### Estimated Vickers hardness across crystals that contain carbon: searching for a target value

To find which of 10 crystals that contain carbon has an estimated Vickers hardness of 10.62 GPa within 2.00 GPa, I calculated the estimated Vickers hardness for one candidate at a time with Tersoff in LAMMPS. For each candidate, the bulk modulus is known from earlier work. The table lists them.

| candidate | structure | bulk modulus (GPa) |
|---|---|---|
| SiC | I-4m2 | 201.00 |
| SiC7 | P-43m | 351.05 |
| SiC | zinc blende | 224.24 |
| SiC3 | Imm2 | 604.37 |
| Si7C | P-43m | 122.10 |
| SiC | P3m1 | 224.31 |
| SiC | R3m | 224.27 |
| Si3C | Imm2 | 144.80 |
| SiC | P6_3mc | 224.32 |
| SiC | wurtzite | 224.32 |

What helps in picking candidates is that, for crystals that contain carbon, earlier results mostly pair a higher bulk modulus with a higher estimated Vickers hardness. I started with SiC (R3m), which gives 27.49 GPa. To bring the value down, the next candidate needs a lower bulk modulus. That is Si7C, with 122.10 GPa, which gives 10.68 GPa. So this crystal is the one, found after two runs.